For Cs2TeI6 (Fm-3m), which pressure brings the density to 4.5 g/cm³, within 0.1 g/cm³? We calculate it with MACE-MPA-0, using MACE. Any run has to use one of 0, 0.5, 1, 1.5 and 2 GPa. Settings in between are not available.

The first run, at 0 GPa, gives 4.3 g/cm³.

We are too low at the moment. We know that pressure raises the density. That points to 0.5 GPa, which gives 4.5 g/cm³. That meets the target: 0.5 GPa, with 4.5 g/cm³, after two runs.